Which of 13 crystals with the Heusler structure has a Fermi velocity of 3.69 ×10⁵ m/s within 0.30 ×10⁵ m/s? Candidates are calculated one at a time with PW91 in VASP. Known mean nearest-neighbour distances of the candidates, from earlier calculations, are as follows.

| candidate | mean nearest-neighbour distance (Å) |
|---|---|
| LiGa2Pt | 2.68 |
| LiGa2Ir | 2.64 |
| LiGa2Ru | 2.63 |
| VOs2Si | 2.60 |
| AlCu2Ru | 2.57 |
| VFe2Si | 2.44 |
| AlCu2Pt | 2.60 |
| RbTl2Bi | 3.59 |
| VMn2Si | 2.45 |
| LiGa2Rh | 2.64 |
| LiMg2Ag | 2.89 |
| ZrAlCu2 | 2.71 |
| VCo2Si | 2.46 |

For crystals with the Heusler structure, earlier results show that those with a larger mean nearest-neighbour distance mostly have a higher Fermi velocity. The next candidate is chosen on this basis. Starting with LiMg2Ag, the calculated Fermi velocity is 10.35 ×10⁵ m/s. Since the value exceeds the target, VFe2Si is chosen next for its smaller mean nearest-neighbour distance of 2.44 Å. Result: 1.54 ×10⁵ m/s. Joining the last two results by a straight line gives a mean nearest-neighbour distance of roughly 2.55 Å for the target. The closest candidate left is AlCu2Ru, with 2.57 Å. It gives 3.76 ×10⁵ m/s. Result accepted: AlCu2Ru, with 3.76 ×10⁵ m/s. This meets the target of 3.69 ×10⁵ m/s after three runs.